## The minimum direct gap of crystals of four elements and a search for a set value

Among 11 crystals of four elements, we look for one with a minimum direct gap of 6.51 eV, to within 0.20 eV. Candidates are calculated one after another with mBJ in VASP. All calculations start from structures that had been relaxed with PBEsol.

Known values of the mean atomic mass for the candidates are listed here.

| candidate | structure | mean atomic mass (u) |
|---|---|---|
| Mg3ZnSe2S2 | P3m1 | 45.04 |
| Ga4SbAs2P | P-42m | 72.68 |
| ZnCdW2O8 | P2 | 56.12 |
| AlGa3In2Sb6 | Cm | 99.70 |
| Zn3TeSeS | P3m1 | 72.46 |
| ZrSnPb2O6 | Fm-3m | 72.03 |
| In2SiGeO7 | Cm | 40.21 |
| ZrSiGeO6 | P2 | 31.99 |
| TiSiSn2O8 | I-4m2 | 36.78 |
| MgZnFeH6 | F-43m | 16.84 |
| HfTiPb2O6 | P4mm | 73.68 |

For crystals of four elements, earlier results link mean atomic mass and minimum direct gap: where the mean atomic mass is higher, the minimum direct gap is mostly smaller. This trend guides the choice. The calculation for AlGa3In2Sb6, the first candidate, gives 0.63 eV. Below the target: the next choice is ZrSiGeO6, with a lower mean atomic mass of 31.99 u, giving 6.62 eV. The match is within the tolerance, so the search over crystals is complete.